For Si3Ge5 (R3m), the mean nearest-neighbour distance depends on the strain along [0001] under uniaxial stress. Runs with PBEsol in VASP 6.6.1 are used to find where it equals 2.4060 Å, within 0.0008 Å. Calculations can be run only at the settings 0, +0.75, +1.5 and +2.25 %.

Starting at 0 %, we obtain 2.3987 Å. The current value is too low. Since stretching a crystal usually moves its atoms apart, the setting should move accordingly. The next run uses +1.5 %. Its value is 2.4111 Å. A linear estimate from the last two runs puts the target near +0.88 %. We run at +0.75 %, the closest available setting, and obtain 2.4057 Å. This lies within the tolerance. The search ends here.